### A hunt through crystals of space group R-3m for a given volume per atom

The search covers 13 crystals of space group R-3m. The goal is a volume per atom of 30.07 Å³, within 0.70 Å³. One by one, candidates get a PBE calculation in SIESTA. The mean atomic mass of every candidate is already known. The table lists it.

\begin{tabular}{lr}
\hline
candidate & mean atomic mass (u) \\
\hline
GeSnTe2 & 111.6 \\
MgZnSe2 & 61.9 \\
CuAg3I4 & 111.8 \\
InCuO2 & 52.6 \\
GaInP2 & 61.6 \\
MgGeN2 & 31.2 \\
AlPt & 111.0 \\
NbWC2 & 75.2 \\
InP & 72.9 \\
AuPd3 & 129.1 \\
BaSrF4 & 50.2 \\
Li3Ga2 & 32.1 \\
AlCuO2 & 30.6 \\
\hline
\end{tabular}

Among crystals of space group R-3m, a higher mean atomic mass mostly goes with a larger volume per atom, according to earlier results. The search uses this to pick the next candidate. First up is Li3Ga2, with a volume per atom of 15.43 Å³. The result is below the target. We turn to a crystal with a higher mean atomic mass: GeSnTe2, at 111.6 u. Its result is 30.50 Å³. That matches the target of 30.07 Å³. The search ends here, after two runs.